## The share of Co replaced by Ru at which AlCo (CsCl type) attains a given distance to the site's neighbours

Calculations with PET-OMAD-S in UPET 0.3.1 serve to find the share of Co replaced by Ru at which the distance to the site's neighbours of AlCo (CsCl type) equals 2.4805 Å within 0.0004 Å. No settings other than 0, 6.25, 12.5 and 25 % were accessible to the calculations.

The search starts at 6.25 %, which gives 2.4798 Å. The value falls short of the target, and the way to go is not yet known. A run at 25 % gives 2.4826 Å.

Drawn through the last two runs, a straight line meets the target at about 10.9 %. The next run is at 12.5 %, the nearest setting, and gives 2.4807 Å. This falls within the tolerance, which concludes the search.